We look for the crystal among 12 crystals that contain lanthanum whose volume per atom is 11.5 Å³, within 0.5 Å³, and calculate the volume per atom of one candidate at a time with PBE in VASP. We already know the mean atomic mass of every candidate and list it below.

\begin{tabular}{lrr}
\hline
candidate & structure & mean atomic mass (u) \\
\hline
LaFe9P5 & P6\_3/mmc & 53.09 \\
La2MnFeO6 & Fm-3m & 48.46 \\
La2InCu2 & P4/mbm & 103.95 \\
La4As2O3 & P-6m2 & 83.72 \\
CaLa5 & C2/m & 122.44 \\
La2VRuO6 & P4/mmm & 52.58 \\
LaRu2As2 & I4/mmm & 98.18 \\
LaCr9Ge4 & I4/mcm & 64.10 \\
La2InBiO6 & P-6m2 & 69.76 \\
LaYTa2O8 & C2 & 59.81 \\
LaLuY2O6 & Cm & 58.77 \\
La4P2O3 & P-6m2 & 73.95 \\
\hline
\end{tabular}

Earlier results indicate that, within crystals that contain lanthanum, the volume per atom is mostly larger where the mean atomic mass is higher. This trend guides the selection.

First in line is LaLuY2O6, with a calculated volume per atom of 14.5 Å³. The value lies above the target, and La2MnFeO6, with a lower mean atomic mass of 48.46 u, comes next. The calculation yields 11.8 Å³. This meets the target of 11.5 Å³, so this crystal is the one sought.